## Effect of share of Ti replaced by V on the bulk modulus of TiN (rock salt)

The target is a bulk modulus of 318 GPa for TiN (rock salt), within 2 GPa. To find the share of Ti replaced by V that gives it, runs with r2SCAN in VASP 6.6.1 were made. Only the following settings are available for the runs: 0, 50, 75 and 100 %.

With the first setting, 75 %, the value is 325 GPa. With the value above the target and only one run so far, a second run at 0 % is needed. It yields 296 GPa. From a linear estimate through the last two runs, the target lies at about 57 %. The closest setting, 50 %, gives 314 GPa. Here no available setting meets the tolerance. The target of 318 GPa falls between the results for the adjacent settings 50 % and 75 %. The closest result is 314 GPa, from 50 %. On a straight line between the two, the target would lie at about 59 %.

For reference, the complete set of runs is tabulated here in chronological order.

```
share replaced (%)  bulk modulus (GPa)
75                                 325
0                                  296
50                                 314
```